For Zn3Ag (P-6m2) I look for the biaxial strain in the (0001) plane at which the volume per atom comes to 15.254 Å³, within 0.030 Å³, using PBE+D4 calculations in VASP. My calculations are limited to the following settings: 0, +1.2, +2.4 and +3.6 %.

To start, I take +3.6 % and get 15.685 Å³. The value so far is too high. Since stretching a crystal usually gives it more volume, I move to +1.2 %, which gives 15.239 Å³. That is within the tolerance, so I stop here.